This search targets a c-axis Drude plasma energy of 10.342 eV (within 0.020 eV) for In (I4/mmm), varying the pressure. All runs use WC in SIESTA 5.4.2. Runs can be performed at 0, 0.5, 1 and 2 GPa, but not at any intermediate setting.

A first run at 0 GPa gives 10.263 eV.

A value that is too low at an end setting leaves only one direction open. Moving that way, we try 0.5 GPa next and find 10.352 eV.

That result meets the target of 10.342 eV within the tolerance, and we stop after two runs.